For PbTe (rock salt), the pressure is varied until the longitudinal speed of sound comes to 3.29 km/s within 0.01 km/s. Runs use VASP with PBEsol. Each run must use one of the following settings: 0, 1, 2 and 3 GPa.

Starting at 1 GPa, the result is 3.21 km/s. This is too low, and one run does not show which way to go, so a second run is made at 2 GPa. It gives 3.29 km/s. The result lies within the tolerance of the target, and the search stops after two runs.